The question for BN (P-6m2) is at which pressure its band gap reaches 4.16 eV, within 0.01 eV. We answer it with vdW-DF-cx calculations in VASP. The available settings are 0, 2, 4 and 8 GPa, and any answer must come from this list.

The first run, at 0 GPa, gives 4.29 eV. The first run already used the setting at the end of the range, and its value came out too high. Only settings on one side remain, so the next run used 4 GPa, which gave 4.16 eV. This result is inside the tolerance, so the search is complete.